Our target is a minimum direct gap of 4.05 eV, within 0.10 eV, among 15 crystals of space group R3m that contain oxygen. Candidates are calculated one at a time with WC in Quantum ESPRESSO 7.5. Structural relaxation was carried out separately, with PBEsol, ahead of these calculations. We start from the mean atomic mass, known in advance for all candidates:

| candidate | mean atomic mass (u) |
|---|---|
| GaInCdO4 | 51.6 |
| NaAsCO | 31.5 |
| NaNbO3 | 32.8 |
| MgAlGaO4 | 26.4 |
| ScGaO3 | 32.5 |
| NaCNO | 16.3 |
| InGaZnO4 | 44.8 |
| Ga2CdO4 | 45.1 |
| LuScO3 | 53.6 |
| Al2O3 | 20.4 |
| ScInO3 | 41.6 |
| NaPCO | 20.5 |
| MgZnO2 | 30.4 |
| MgScGaO4 | 29.0 |
| MgGaInO4 | 39.0 |

For crystals of space group R3m that contain oxygen, earlier results indicate that the minimum direct gap is mostly smaller where the mean atomic mass is higher. We rely on this when choosing candidates.

Calculating NaAsCO first, we find a minimum direct gap of 3.13 eV. Since the value is too low, the next candidate should have a lower mean atomic mass. We chose Al2O3, with 20.4 u, and found 4.08 eV. We find 4.08 eV for Al2O3, which is within tolerance, so the search stops after two runs.